Candidates from a set of 11 films with (100) faces are calculated one at a time with LDA in GPAW, until one shows an ionisation energy of 6.132 eV within 0.100 eV. The structures come from a prior relaxation with PBEsol.

The table below lists the band gap of each candidate from earlier calculations.

```
candidate         crystal structure                     film  band gap (eV)
CdPbS2(100)                  Pmn2_1                    5.8 Å           0.68
BaZnAsF(100)                 P4/nmm                    4.2 Å           0.95
AlGa2As2N(100)                I-4m2                    3.7 Å           0.42
Zn2TeSe(100)                 Pmn2_1                    8.3 Å           1.98
LiSbBr2F2(100)               Pmn2_1                    3.9 Å           2.96
SiO2(100)                    rutile                   18.9 Å           4.64
Ca2ZrGeB2P2(100)                  –   8 Å, Zr at the surface           0.28
MgH2(100)                    rutile                   20.1 Å           2.91
Ga5As3P2(100)                  Imm2                    7.9 Å           0.99
MgZnCdO3(100)                  Imm2                    6.7 Å           1.07
NaHS(100)                         –  11 Å, Na at the surface           2.76
```

We rely on earlier results for films with (100) faces, in which a larger band gap mostly accompanies a higher ionisation energy, to select among the candidates. For AlGa2As2N(100), the first candidate, we obtain an ionisation energy of 4.946 eV. The value falls short of the target, and we choose Zn2TeSe(100), whose band gap is larger at 1.98 eV. It gives 5.764 eV. The last two results place the target at a band gap of about 2.68 eV on a straight line. Nearest among the remaining crystals is NaHS(100) (2.76 eV), which gave 5.174 eV. With NaHS(100), the result moves the wrong way, against the rule of thumb. This means band gap does not account for everything, and we go on with the search. Being below the target, this points to a crystal with a larger band gap, and LiSbBr2F2(100), at 2.96 eV, yields 7.005 eV. Being above the target, this points to a crystal with a smaller band gap, and MgH2(100), at 2.91 eV, yields 6.113 eV. With this result, the search finds the crystal that matches the target of 6.132 eV.